For HfO2 (P4_2/nmc), find the share of Hf replaced by Ti that gives a birefringence of -0.100, within 0.010. Method PBEsol, program VASP. The settings are limited to 0, 25, 50, 75 and 100 %.

Beginning at 25 %: -0.132. Too low. A second run at 75 % shows which way to go. It gives -0.341.

Wrong direction. Next 0 %, on the other side: -0.105. This is within tolerance, and the search ends after three runs.